Selecting a crystal with a set ionisation energy from films that contain antimony

Task: find which of 13 films that contain antimony has an ionisation energy of 5.24 eV, within 0.05 eV. The ionisation energy is calculated for one candidate at a time with HSEsol in VASP. Geometries were relaxed with PBE in a preceding step. The band gap of every candidate is known from earlier calculations and is listed below.

| candidate | crystal structure | film | band gap (eV) |
|---|---|---|---|
| BiSb3Te3Se3(010) | Cm | 8.3 Å | 1.42 |
| BiSb(010) | P2_1/m | 6.7 Å | 0.45 |
| In2SbAs(11-20) | P3m1 | 6.8 Å | 1.29 |
| Lu2Sc2BiSb2P(11-20) | – | 9 Å, P at the surface | 0.64 |
| AlGa2Sb3(100) | Imm2 | 4.4 Å | 1.75 |
| AlInSbP(11-20) | P3m1 | 4.3 Å | 2.38 |
| GaIn2SbAs2(11-20) | P3m1 | 6.6 Å | 0.89 |
| Li3Sb(110) | Fm-3m | 18.5 Å | 1.48 |
| Ga4BiSbP2(11-20) | – | 8 Å, Bi at the surface | 1.51 |
| Na2ZnSnSb2(100) | – | 9 Å, Sn at the surface | 0.77 |
| InSb(11-20) | wurtzite | 9.4 Å | 1.45 |
| Al5SbAs3P(010) | Imm2 | 4.1 Å | 2.08 |
| Ga4SbAsP2(11-20) | – | 8 Å, As at the surface | 1.81 |

The choice is guided by earlier results for films that contain antimony: a larger band gap there mostly comes with a higher ionisation energy. Starting with Na2ZnSnSb2(100), the result is 4.06 eV. This is too low, so the next candidate has a larger band gap: Al5SbAs3P(010), with 2.08 eV. It gives 5.57 eV. Linear estimate: band gap of about 1.79 eV. Nearest remaining candidate: Ga4SbAsP2(11-20) (1.81 eV), giving 5.58 eV. Ga4SbAsP2(11-20) runs against the heuristic: its result lies further from the target. Other factors than band gap matter, so the search continues. Next, with a smaller band gap: InSb(11-20) (1.45 eV), giving 5.22 eV. With this crystal the target 5.24 eV is met, and the search ends after four runs.